The question here: at what biaxial strain in the (010) plane does the volume per atom of Hf2TiVO8 (Pm) reach 18.924 Å³, within 0.030 Å³? We answer it with PET-OMat-S calculations in UPET 0.3.1. Only the settings 0, +0.75, +1.5 and +2.25 % can actually be computed here.

We start at 0 % and get 18.750 Å³.

We are too low at the moment. Recall that stretching a crystal usually gives it more volume. Following that, we try +0.75 % next, which gives 18.930 Å³.

That is within the tolerance, so the search ends here after two runs.

For exactly 18.924 Å³, interpolation between the runs gives about +0.725 %.